To find which of 12 indium vacancies has a defect formation energy of 2.19 eV within 0.20 eV, we run PET-OMat-S calculations in UPET 0.3.1, one candidate at a time.

Earlier calculations give the outward shift of the neighbours of each candidate, as listed below.

| candidate | crystal structure | defect | mean outward shift of neighbours (Å) |
|---|---|---|---|
| InAlN2 | P3m1 | In vacancy (site 1 of 3), cell of 35 atoms | 0.10 |
| Ga3InN4 | P3m1 | In vacancy, cell of 31 atoms | 0.16 |
| In4Sb3P | Pmm2 | In vacancy (next to 4 Sb), cell of 31 atoms | -0.50 |
| GaIn3As3P | Pmm2 | In vacancy (next to 4 As), cell of 31 atoms | -0.41 |
| ScAlInN3 | P3m1 | In vacancy, cell of 23 atoms | 0.09 |
| AlIn2PN2 | Cm | In vacancy (site 3 of 4), cell of 35 atoms | -0.20 |
| LiTi2InO6 | R3 | In vacancy, cell of 39 atoms | 0.13 |
| Al2GaInN4 | P-42m | In vacancy, cell of 31 atoms | 0.05 |
| Al3GaIn4Se12 | R3 | In vacancy (site 1 of 4), cell of 39 atoms | -0.13 |
| InN | zinc blende | In vacancy, cell of 31 atoms | 0.24 |
| InPt5Pb | P4/mmm | In vacancy, cell of 27 atoms | -0.09 |
| GaInP2 | P3m1 | In vacancy, cell of 35 atoms | -0.28 |

For indium vacancies, a larger outward shift of the neighbours has mostly gone along with a higher defect formation energy in earlier results. That trend guides which candidate to try.

The first candidate is the In vacancy in InAlN2, with a defect formation energy of 5.75 eV.

Too high, so a smaller outward shift of the neighbours is called for. The next choice is the In vacancy in GaIn3As3P, at -0.41 Å, and it yields 2.92 eV.

The last result is too high, which points to a crystal with a smaller outward shift of the neighbours. For the In vacancy in In4Sb3P, with -0.50 Å, we get 2.08 eV.

It therefore matches the target of 2.19 eV, and the search is complete.